The search covers 14 films that contain phosphorus. The goal is an electron affinity of 4.418 eV, within 0.040 eV. Each candidate is calculated in turn with PBE+D3(BJ) in GPAW. All calculations start from structures relaxed with PBEsol. For each candidate, the band gap is already known from earlier calculations. The values follow.

| candidate | crystal structure | film | band gap (eV) |
|---|---|---|---|
| InBP2(11-20) | R3m | 5.4 Å | 0.20 |
| AlInAsP(11-20) | R3m | 4.1 Å | 1.95 |
| Al5AsP4(100) | I-4 | 17.4 Å | 0.54 |
| BP(10-10) | wurtzite | 16.5 Å | 0.42 |
| GaInP2(11-20) | R3m | 8.0 Å | 1.38 |
| InP(110) | zinc blende | 12.5 Å | 1.13 |
| Si15P2N18(0001) | – | 7 Å, P at the surface | 1.51 |
| AlGa2As2P(11-20) | P3m1 | 7.9 Å | 1.09 |
| GaP(110) | zinc blende | 15.4 Å | 1.14 |
| AlIn2P3(010) | Imm2 | 18.2 Å | 1.28 |
| AlGaInP3(010) | Imm2 | 9.9 Å | 0.94 |
| Sb2PClO(100) | P4/nmm | 3.9 Å | 0.81 |
| Al3GaP4(010) | Cm | 3.9 Å | 2.16 |
| NaPF6(001) | Fm-3m | 7.8 Å | 7.18 |

In films that contain phosphorus, band gap and electron affinity mostly move in opposite directions, according to earlier results. So a larger band gap points to a smaller electron affinity. This guides the choice.

The search starts with Si15P2N18(0001), whose electron affinity is 4.296 eV.

Since this falls short of the target, the search moves to a smaller band gap. InP(110) has 1.13 eV and gives 4.059 eV.

The result for InP(110) moved away from the target, against the rule of thumb. So the band gap is not all that counts. The search goes on. We are below the target. So we look for a smaller band gap. BP(10-10), at 0.42 eV, gives 4.465 eV.

Joining the last two results with a straight line gives a target band gap of about 0.50 eV. Next is Al5AsP4(100), the closest left at 0.54 eV. It gives 4.620 eV.

The rule of thumb fails for Al5AsP4(100), since the result moved away from the target. More than the band gap plays a role. The search goes on. Since that is too high, AlGaInP3(010) is run next for its larger band gap (0.94 eV). It gives 4.395 eV.

This crystal meets the target of 4.418 eV. The search stops here.